# Finding a crystal with a given substitution energy among copper-doped crystals

Which of 13 copper-doped crystals has a substitution energy of 2.4 eV, within 0.2 eV? To answer this, the substitution energy of one candidate after another is calculated with PET-OMat-S in UPET.

The table below gives the distance to the site's neighbours of each candidate, taken from earlier calculations.

\begin{tabular}{lrrr}
\hline
candidate & crystal structure & defect & mean distance to neighbours (Å) \\
\hline
CoPdIr2Si8 & Cmmm & Cu-doped, cell of 24 atoms & 2.4453 \\
MnB2 & P6/mmm & Cu-doped, cell of 24 atoms & 2.2931 \\
Ag & P6\_3/mmc & Cu-doped, cell of 36 atoms & 2.8873 \\
ZrHfO4 & P-4m2 & Cu-doped, cell of 24 atoms & 2.0001 \\
GeO2 & Pbcn & Cu-doped, cell of 24 atoms & 1.9753 \\
V3Pt & Pm-3n & Cu-doped, cell of 32 atoms & 2.6518 \\
LiAl2AgPd4 & R-3m & Cu-doped, cell of 32 atoms & 2.8221 \\
NaAlSi & Cmme & Cu-doped, −1\% biaxial strain in the (110) plane, cell of 24 atoms & 2.4583 \\
Ge3SnTe3Se & Pm & Cu-doped, cell of 32 atoms & 2.9969 \\
CoP3 & Im-3 & Cu-doped, cell of 32 atoms & 2.3333 \\
NiSbS & P2\_13 & Cu-doped, cell of 24 atoms & 2.5496 \\
KMn2As2 & I4/mmm & Cu-doped, cell of 25 atoms & 2.4541 \\
PtSi & Pnma & Cu-doped, cell of 32 atoms & 2.6487 \\
\hline
\end{tabular}

Earlier results for copper-doped crystals show that those with a larger distance to the site's neighbours mostly have a lower substitution energy. This trend guides the choice of the next candidate.

The first candidate is Cu-doped NiSbS, and its substitution energy comes out as 0.7 eV.

The result lies below the target, so the next choice is Cu-doped CoP3, with a smaller distance to the site's neighbours of 2.3333 Å. This gives 2.5 eV.

Its result matches the target of 2.4 eV within the tolerance, so the search stops after two runs with this crystal.